Question: at which strain along [100] under uniaxial stress does PbBr2 (Pnma) reach a transverse strain of 0.42 %, to within 0.04 %? The answer comes from rev-vdW-DF2 calculations run in Quantum ESPRESSO. Keep in mind that results exist only at -2, -1, +1 and +2 %.

The search begins at +2 %, with a result of -0.40 %. The value so far is too low. Since a crystal that is stretched in one direction usually shrinks across it, the next setting to try is -1 %, which gives 0.25 %.

Going by a straight line through the last two runs, the target should be at about -1.8 %. Running at the nearest setting, -2 %, gives 0.42 %. It is within the tolerance, so the search is done after three runs.